## Protocol: the pressure needed for a target density of Hf (hcp)

Aim: the pressure that brings the density of Hf (hcp) to 14.1 g/cm³, within 0.1 g/cm³. Method: PBE in the unnamed code. I can run the calculations only at the following settings: -2, -1, 0, 1.8, 4.2, 9 and 18 GPa.

My first calculation is at -2 GPa, with a result of 12.9 g/cm³. The last run left the value too low. Given that pressure raises the density, the next setting should be -1 GPa. With it I get 13.0 g/cm³. The linear estimate from the last two runs is about 10.0 GPa. The closest setting is 9 GPa. It gives 14.2 g/cm³. This is close enough to 14.1 g/cm³, so no further run is needed.